Which biaxial strain in the (010) plane gives Ba3Ti2SnO9 (Cmmm) a density of 6.32 g/cm³, within 0.01 g/cm³? Runs with SevenNet-0 in SevenNet are used to find it. Runs are available only at -0.75, 0, +0.75 and +1.5 %.

Starting at 0 %, the calculation gives 6.25 g/cm³. The last result was too low. The next setting was chosen on the side indicated by a known effect. That effect is that stretching a crystal usually lowers its density. With -0.75 %, the value is 6.32 g/cm³. This value lies close enough to the target of 6.32 g/cm³. The search is complete.